Screening crystals of space group P321 for a given volume per atom

Which of 8 crystals of space group P321 has a volume per atom of 12.6 Å³, within 0.2 Å³? We compute the volume per atom one candidate at a time with PBEsol in the unnamed plane-wave code.

Known values of the mean atomic mass for the candidates:

| candidate | mean atomic mass (u) |
|---|---|
| Sr3TaGa3Si2O14 | 40.6 |
| Al10WMo | 45.8 |
| Ta5Nb5N12 | 69.9 |
| Ta5V5N12 | 60.3 |
| Ta5Cr5N12 | 60.6 |
| Sr3TaIn3Si2O14 | 46.5 |
| Ta5W5N12 | 90.5 |
| ZrTiO2 | 42.8 |

Among crystals of space group P321, a higher mean atomic mass has mostly gone with a smaller volume per atom in earlier results. The choice follows this. Starting with Sr3TaIn3Si2O14, the volume per atom comes out as 14.3 Å³. Too high. Next is Ta5Cr5N12, with the higher mean atomic mass of 60.6 u, giving 9.8 Å³. Too low. Next is Ta5V5N12, with the lower mean atomic mass of 60.3 u, giving 9.9 Å³. After three runs, the search stops without a find. Going by the results and the search rule, the mean atomic mass should be between 46.5 u and 60.3 u, and none of the remaining candidates has a value in that range. The closest was Sr3TaIn3Si2O14, with 14.3 Å³.